Among 15 crystals that contain titanium, the one sought has a formation energy of -0.6329 eV/atom, allowing 0.1000 eV/atom. Its formation energy is obtained candidate by candidate with PBEsol in CP2K 2026.2.

The table lists the volume per atom for each candidate, known from earlier calculations.

```
candidate,structure,volume per atom (Å³)
TiW3,Ama2,15.87
TiMoSi2,Pmm2,14.40
ZrTiGe2O6,Pmm2,13.23
TiSn3Te2Se2S4,C2/m,26.15
TiSi2GeO8,Imm2,9.01
TiO2,Pnma,16.60
HfTi2TaSi4,Pm,15.25
BaSr2Ti3O9,P-3m1,12.22
ZrTiSi2Ge2,F222,16.20
BaSrTi2O6,P4/mmm,12.35
TiMoSiC,R3m,12.82
TiTaMo2,P4mm,16.07
ZrTiPb2O6,Pmm2,13.79
Ba2TiNbO6,P4/mmm,13.32
TiPtRu2Si4,Pm,14.27
```

The choice is guided by earlier results for crystals that contain titanium: those with a larger volume per atom mostly have a higher formation energy. Starting with BaSr2Ti3O9 gives -3.2539 eV/atom. The value is below the target. A candidate with a larger volume per atom, ZrTiSi2Ge2 at 16.20 Å³, gives -0.5460 eV/atom. This is the crystal the search was looking for, found after two runs.